This search looks for the share of Nb replaced by Ta at which the maximum zone-centre vibration frequency of Nb (bcc) comes to 167.7 cm⁻¹, to within 3.0 cm⁻¹. PBEsol calculations, run in VASP. The grid of settings is fixed at 0, 25, 50, 75 and 100 %, so every run has to use one of these.

Starting at 0 %: 222.7 cm⁻¹. Too high on the first run, which already used an extreme setting. The search can only continue on the opposite side. 50 % gives 199.4 cm⁻¹. Still short of the target. Further on, at 75 %: 192.0 cm⁻¹. The step went the right way but too little. At 100 % the result is 168.6 cm⁻¹. That meets the target of 167.7 cm⁻¹ within tolerance. Search closed after four runs.